To determine the strain along [100] under uniaxial stress at which ZrTiCN (P4/mmm) attains a minimum optical phonon frequency of 242.8 cm⁻¹, within 0.9 cm⁻¹, a series of PBEsol calculations was carried out in SIESTA 5.4.2. Calculations are available only at -1.5, 0, +1.5 and +3 %, so the search is confined to these settings.

The search begins at 0 %, where the value is 234.9 cm⁻¹. To learn how the value responds, a second run at +1.5 % follows the first, too low, result. It gives 233.7 cm⁻¹. The last step went in the wrong direction, so the next calculation is made on the other side, at -1.5 %. It gives 242.8 cm⁻¹. This meets the target: at -1.5 % the value is 242.8 cm⁻¹, reached after three runs.